The aim is to find the share of Re replaced by Os at which the bulk modulus of Re (hcp) reaches 439 GPa, within 2 GPa. Calculations with PBEsol in VASP are used to answer this. At settings other than 0, 12.5, 50, 87.5 and 100 %, no runs could be done.

Starting at 50 % gives a value of 426 GPa. This is too low, and one run does not show which way to go, so a second run is made at 12.5 %. It gives 408 GPa. The last two runs give a linear estimate of about 77 %. The nearest setting to this is 87.5 %, where the result is 440 GPa. The target is reached at 87.5 %, where the value is 440 GPa. The search took three runs.